## Search among crystals that contain sulfur for a crystal with a specified longitudinal speed of sound

Among 9 crystals that contain sulfur, the aim was to find one with a longitudinal speed of sound of 8.407 km/s within 0.090 km/s. The longitudinal speed of sound was calculated for one candidate at a time with PET-MAD-S 1.6+D3(BJ) in UPET 0.3.1.

For each candidate, the volume per atom was already available from earlier calculations and is listed here.

```json
[
  {"candidate": "ZnHgS2", "structure": "P-4m2", "volume per atom (Å³)": 22.3},
  {"candidate": "In2TeS", "structure": "Pmn2_1", "volume per atom (Å³)": 27.8},
  {"candidate": "Mg2SeS", "structure": "P-4m2", "volume per atom (Å³)": 24.1},
  {"candidate": "Al2CS", "structure": "P3m1", "volume per atom (Å³)": 15.2},
  {"candidate": "Cd3Hg2Se2S3", "structure": "R3m", "volume per atom (Å³)": 26.6},
  {"candidate": "AlCd2AgS4", "structure": "I-42m", "volume per atom (Å³)": 22.8},
  {"candidate": "Li2NbAgS4", "structure": "P-42m", "volume per atom (Å³)": 26.8},
  {"candidate": "GeSnTe3S", "structure": "P1", "volume per atom (Å³)": 32.5},
  {"candidate": "ZnHgSeS", "structure": "R3m", "volume per atom (Å³)": 23.9}
]
```

For crystals that contain sulfur, previous results indicated that a larger volume per atom was mostly accompanied by a lower longitudinal speed of sound. This trend was used to choose the next candidate.

1. The initial candidate, Cd3Hg2Se2S3, gave a longitudinal speed of sound of 3.438 km/s.
2. The next candidate, Al2CS, was chosen for its smaller volume per atom of 15.2 Å³, because the previous value was too low. It gave 8.376 km/s.

This crystal met the requirement, and the search ended after two runs.